We seek the biaxial strain in the (001) plane at which Ta2VSi6 (C222) has a density of 7.745 g/cm³ (tolerance 0.040 g/cm³). The density is calculated with PBE, using GPAW. Only -3, -1.5, 0, +1.5 and +3 % may be used as settings for the runs.

The first run, at 0 %, gives 7.574 g/cm³.

The current result is too low. Given that stretching a crystal usually lowers its density, -3 % is the sensible next choice, and it yields 7.950 g/cm³.

Linearly, the target would lie at about -1.4 %. The closest setting available is -1.5 %. It gives 7.762 g/cm³.

That is close enough to the target, so we stop here.